Goal: a volume per atom of 11.707 Å³ for Sc2Ge2O7 (C2/m), within 0.050 Å³, by tuning the pressure. Calculations: PBEsol in VASP. The settings open to me are 0, 3, 6, 9 and 12 GPa, and nothing else.

The first run, at 0 GPa, gives 12.448 Å³.

The current value is too high, and pressure lowers the volume per atom. That points me to 3 GPa, which came out at 12.201 Å³.

Drawing a straight line through the last two points puts the target near 9.0 GPa. At 9 GPa, the nearest available, the result is 11.732 Å³.

This is within tolerance, so the search ends after three runs.